Sought here is the biaxial strain in the (100) plane at which PdPtSi2 (Pmn2_1) attains a mean nearest-neighbour distance of 2.432 Å, within 0.001 Å, as calculated with PBEsol in VASP. At present, runs can be set up at 0, +0.8, +1.6 and +2.4 % only.

The search begins at 0 %, which gives 2.425 Å.

So far the value is too low. Since stretching a crystal usually moves its atoms apart, the next setting lies on the side that corrects this, and +1.6 % gives 2.439 Å.

From a linear estimate through the last two runs, the target lies at about +0.80 %. The closest setting, +0.8 %, gives 2.432 Å.

Since the result falls within the tolerance of the target, the search ends.